Which of 10 crystals of space group P4/mbm that contain germanium has a maximum atomic spin moment of 6.96 μB, within 0.30 μB? Candidates are calculated one at a time with PBE in VASP. For each candidate, the volume per atom is already known from earlier calculations and is shown in the table.

```
candidate   volume per atom (Å³)
Mg2Mn5GeC2                 11.39
InCo2Ge6                   16.97
Mg2Fe5GeC2                 10.72
Mg2Co5GeC2                 10.55
Nb2VGe2                    16.20
Gd2MgGe2                   23.15
NbV2Ge2                    15.18
Gd2AgGe2                   22.52
GaNi2Ge4                   15.79
Mg2Ni5GeB2                 11.17
```

For crystals of space group P4/mbm that contain germanium, earlier results indicate that the maximum atomic spin moment is mostly larger when the volume per atom is larger. This rule guided the next choice.

For the first candidate, Mg2Co5GeC2, the result is 0.00 μB. The result is too low, so a crystal with a larger volume per atom is chosen next: Gd2AgGe2, with 22.52 Å³. It gives 6.83 μB. Since the result agrees with 6.96 μB, this crystal is the one that was looked for.